ZnSe (zinc blende): the pressure that gives a Poisson's ratio of 0.3065 within 0.0020 is sought. Each run uses PET-OMAD-S in UPET. The available settings are 0, 1, 2 and 3 GPa, and no others can be run.

The first calculation, at 3 GPa, returns 0.3363. Starting at an end of the range gave a value that was too high. That leaves settings on one side only. The next run uses 1 GPa and gives 0.3178. The last two runs put the target at about -0.2 GPa on a straight line. The closest setting, 0 GPa, gives 0.3061. The target is met within tolerance after three runs. No further runs.